Which of 10 crystals that contain nickel has a Debye temperature of 339.11 K, to within 7.00 K? I answer it with MACE-MPA-0 in MACE, one candidate after another. From earlier calculations, the candidates have the following values of volume per atom.

| candidate | volume per atom (Å³) |
|---|---|
| MnFe2Ni9 (Cmmm) | 11.3 |
| CoNi2Cu (P2/m) | 11.2 |
| GaNi5P (P4/mmm) | 11.7 |
| Ni2PdPt (P4mm) | 13.4 |
| AlNiCu2Ag (Pm) | 13.7 |
| Mn2ZnNi4Ge (C2/m) | 12.1 |
| Fe5NiPt2 (Cmmm) | 13.0 |
| VNiSi (half-Heusler) | 13.7 |
| NiPdIr2Si3Ge (Pm) | 14.4 |
| Al3CoNiRu (P4mm) | 12.5 |

For crystals that contain nickel, earlier results show the Debye temperature mostly falling as the volume per atom rises. I use this to pick the next candidate.

I start with GaNi5P, which gives 440.12 K. Since the result lies above the target, I pick Fe5NiPt2, whose volume per atom is larger at 13.0 Å³. It gives 335.81 K. It falls within the tolerance, so this crystal is the one, found after two runs.